## Searching crystals that contain tellurium for a given mean nearest-neighbour distance

The runs below search 14 crystals that contain tellurium for one whose mean nearest-neighbour distance is 3.115 Å, allowing 0.020 Å either way. Each run covers one candidate and uses PET-MAD-S 1.6 in UPET 0.3.1.

Below, the candidates are listed with their mean atomic mass, which did not need to be calculated for the search.

```json
[
  {"candidate": "ZnCdTeSe (Cm)", "mean atomic mass (u)": 96.09},
  {"candidate": "Cd3HgTe4 (P-43m)", "mean atomic mass (u)": 131.03},
  {"candidate": "Cd3TeSeS (Imm2)", "mean atomic mass (u)": 95.98},
  {"candidate": "CdHg4Te4S (Cm)", "mean atomic mass (u)": 145.72},
  {"candidate": "Zn6TeSe2S3 (P3m1)", "mean atomic mass (u)": 64.50},
  {"candidate": "GaGeBiTe4 (I-4m2)", "mean atomic mass (u)": 123.10},
  {"candidate": "Na2Au2TeSe (P4mm)", "mean atomic mass (u)": 107.75},
  {"candidate": "Sc5ZrVTe2 (Amm2)", "mean atomic mass (u)": 69.13},
  {"candidate": "Pb6Te3Se2S (C2/m)", "mean atomic mass (u)": 151.33},
  {"candidate": "Li6SiTe (Pmmm)", "mean atomic mass (u)": 24.67},
  {"candidate": "V3Ag2TeS6 (P-62m)", "mean atomic mass (u)": 57.38},
  {"candidate": "Zn4TeSe3 (Pmm2)", "mean atomic mass (u)": 78.25},
  {"candidate": "MgZn2Te3 (Cm)", "mean atomic mass (u)": 89.64},
  {"candidate": "GaAuTe2 (P3m1)", "mean atomic mass (u)": 130.47}
]
```

Within crystals that contain tellurium, previous results show a link between the two properties: a higher mean atomic mass mostly means a larger mean nearest-neighbour distance. The next candidate is chosen with this in mind.

First, CdHg4Te4S is calculated. Its mean nearest-neighbour distance is 2.733 Å.

That is below the target. The next candidate therefore has a higher mean atomic mass: Pb6Te3Se2S, at 151.33 u, which gives 3.116 Å.

It matches the target of 3.115 Å, so the search ends here.